## Screening crystals of four elements for a target c-axis lattice thermal conductivity at 300 K

Among 13 crystals of four elements, the aim is a c-axis lattice thermal conductivity at 300 K of 8.2 W/(m K) (tolerance 0.7 W/(m K)). Candidates are calculated one by one using PET-MAD-S 1.6 in UPET.

Below, each candidate is given with its transverse speed of sound from prior calculations.

| candidate | structure | transverse speed of sound (km/s) |
|---|---|---|
| Al3GaInSb5 | R3m | 2.29 |
| Al3B2As3P2 | R3m | 4.12 |
| Al7Sb2As4P | R3m | 3.11 |
| CuGeAsTe | R3m | 2.07 |
| MgZn2SeS2 | I-4m2 | 2.71 |
| Cu2AgPSe4 | I-42m | 1.94 |
| Al2GaIn2P5 | R3m | 3.22 |
| K2Mg2SbP | P4mm | 2.71 |
| Ga2InSb2As | I-4m2 | 2.24 |
| AlIn5As2P4 | P3m1 | 2.50 |
| Rb2Mg2SbP | P4mm | 2.30 |
| Al5SbAsP3 | R3m | 3.57 |
| In5SbAsP3 | R3m | 2.25 |

Guided by earlier results for crystals of four elements, in which the c-axis lattice thermal conductivity at 300 K is mostly higher where the transverse speed of sound is higher, the search proceeds accordingly. We start with Al3GaInSb5, which gives 11.3 W/(m K). To lower the result, the search moves to a lower transverse speed of sound with Cu2AgPSe4 (1.94 km/s), which gives 0.8 W/(m K). A linear estimate from the last two results places the target near a transverse speed of sound of 2.19 km/s. The closest remaining candidate, Ga2InSb2As at 2.24 km/s, yields 8.1 W/(m K). The search concludes with this crystal, which matches the target.